**Searching among crystals of space group P-4m2 that contain phosphorus for a target elastic constant C44**

The search covers 10 crystals of space group P-4m2 that contain phosphorus, of which one with an elastic constant C44 of 51.7 GPa, to within 4.0 GPa, is required. Each candidate is calculated individually with PET-MAD-S 1.6 in UPET 0.3.1. The mean nearest-neighbour distance of each candidate is known from earlier calculations and is listed below.

```
candidate  mean nearest-neighbour distance (Å)
Al2PN                                   2.0928
Zn2PbP2                                 2.6011
ZnPbP2                                  2.4453
InBAsP                                  2.2565
In4Sb3P                                 2.7411
B2PN                                    1.7450
Al4As3P                                 2.4316
Ga2PN                                   2.1046
RbSrInP2                                2.9764
Ga2SbP                                  2.4683
```

Among crystals of space group P-4m2 that contain phosphorus, a larger mean nearest-neighbour distance has in earlier results mostly gone together with a lower elastic constant C44. The search draws on this tendency. The first calculation, for InBAsP, gives an elastic constant C44 of 56.8 GPa. The result lies above the target. A candidate with a larger mean nearest-neighbour distance is therefore selected, namely Al4As3P, at 2.4316 Å, and its calculation yields 54.4 GPa. Al4As3P, at 54.4 GPa, satisfies the target of 51.7 GPa, so no further candidates need be calculated.